The question addressed here is at which uniaxial strain along z the pressure of TiO2 (anatase) reaches 0.8 GPa, within 0.2 GPa, and it is answered by PBE calculations in the unnamed code. Calculations are available only at -3, -2.4, -1.8, -1.2 and -0.6 %, so the answer can be given only in terms of these settings.

At -3 %, the initial run produces 4.9 GPa. It is established that stretching a crystal lowers the pressure in it. As the value found up to this point is too high, the search continued at -1.8 %, where the calculation gave 2.9 GPa.

A linear estimate based on the last two runs puts the target near -0.54 %. Since the closest setting available is -0.6 %, the run is made there, with a result of 0.9 GPa. The result is thus within the tolerance, which concludes the search after three runs.